Among 13 crystals that contain tantalum, we search for an effective electron mass of 2.8 mₑ, with a tolerance of 0.1 mₑ. The effective electron mass is calculated for one candidate after another, with LDA in SIESTA. The crystal structures were relaxed with PBEsol before these calculations.

For each candidate, the band gap is already known from earlier calculations. The table shows these values.

| candidate | band gap (eV) |
|---|---|
| RbK3Ta4O12 (C2) | 3.48 |
| YTaO4 (P2_1) | 2.98 |
| TaPb2BiO6 (Amm2) | 1.51 |
| ScTaSn2O6 (Pmm2) | 1.95 |
| TaCu3SeS3 (R3m) | 1.77 |
| Mg2ScTaO6 (Pmm2) | 2.45 |
| K2TaVO6 (Amm2) | 1.88 |
| TaNbAg2O6 (R3) | 1.55 |
| K2TaNbO6 (Amm2) | 1.83 |
| TaAgO3 (cubic perovskite) | 1.61 |
| Cs3TaNb2O9 (Cmmm) | 1.35 |
| Rb3KTa4O12 (Cm) | 3.47 |
| Ba2ScTaO6 (P4/mmm) | 2.80 |

I used a trend from earlier results for crystals that contain tantalum. In these, a larger band gap mostly comes with a larger effective electron mass.

We start with TaPb2BiO6. The result is 0.5 mₑ.

This is too low. So we pick a crystal with a larger band gap: Rb3KTa4O12, with 3.47 eV. It gives 2.8 mₑ.

It meets the target within the tolerance. The search needed two runs to find this crystal.